At which biaxial strain in the plane normal to [001] does the shortest interatomic distance of Al2Au (Fm-3m) come to 2.617 Å, within 0.001 Å? We answer this with PBE calculations in the unnamed plane-wave code. We can run the calculation at -3, -2.5, -2, -1.5, -1, -0.5, 0, +1, +1.5, +2 and +3 %, and at no other setting.

A run at 0 % comes first. It returns 2.625 Å. The value so far is too high. We know that stretching a crystal usually moves its atoms apart. The next setting is therefore -1 %. It gives 2.619 Å. Draw a straight line through the last two points. It meets the target near -1.33 %. At -1.5 %, the closest setting, we get 2.616 Å. This is within the tolerance. The search ends.